Calculations with RPBE in GPAW 26.7.0 serve to establish the strain along [010] under uniaxial stress at which TaNb2VO10 (Pm) attains a band gap of 1.43 eV, within 0.01 eV. Before these calculations, all structures were relaxed with PBE. The available runs are restricted to the settings -2.4, -1.2, 0, +1.2 and +2.4 %.

At −1.2 %, the first run yields 1.54 eV. The result lies above the target. To establish the direction, a second calculation is carried out at +1.2 %, which yields 1.43 eV. With this result the target of 1.43 eV is met within the tolerance, and the search ends.